## Finding the biaxial strain in the (0001) plane at which BiOF (R-3m) reaches a target band gap

To locate the biaxial strain in the (0001) plane at which BiOF (R-3m) attains a band gap of 3.939 eV within 0.006 eV, we performed G0W0@PBE calculations in VASP 6.6.1 at several settings. The crystal structures were taken from an earlier relaxation with PBEsol. Within the present set of calculations, the setting can take only the values -3.6, -2.4, -1.2 and 0 %, and values in between are not accessible.

Starting at 0 %, we obtain 4.047 eV. With the first run placed at the outermost setting and its result above the target, every remaining candidate lies on one side. The next step is −1.2 %, and it gives 4.010 eV. A linear estimate based on the two latest runs puts the target near −3.5 %. Running at −3.6 %, the nearest available setting, we obtain 3.936 eV. The result therefore agrees with the target of 3.939 eV within the tolerance, and no further runs are needed.